Among 9 crystals that contain antimony, one is sought whose Fermi velocity lies within 0.300 ×10⁵ m/s of 2.492 ×10⁵ m/s. The Fermi velocity is obtained candidate by candidate from SCAN calculations in GPAW 26.7.0. The crystal structures had previously been relaxed with r2SCAN. The mean atomic mass of each candidate is already known and is listed below.

| candidate | structure | mean atomic mass (u) |
|---|---|---|
| TiSb | zinc blende | 84.81 |
| GaSb | rock salt | 95.74 |
| GaSb | P4/mmm | 95.74 |
| TiSb | rock salt | 84.81 |
| TiSb | P6_3/mmc | 84.81 |
| InSb | P4/mmm | 118.29 |
| PdSb | NiAs type | 114.09 |
| AlSbAs2 | P-4m2 | 74.65 |
| TiSb | NiAs type | 84.81 |

The choice is guided by earlier results for crystals that contain antimony, in which a higher mean atomic mass is mostly accompanied by a higher Fermi velocity.

For InSb, the first candidate, the Fermi velocity comes out at 9.919 ×10⁵ m/s.

With the result above the target, TiSb (zinc blende) follows, having a mean atomic mass of 84.81 u, which is lower. Its result is 2.365 ×10⁵ m/s.

With the target of 2.492 ×10⁵ m/s met within the tolerance, the search ends here, after two runs, with this crystal.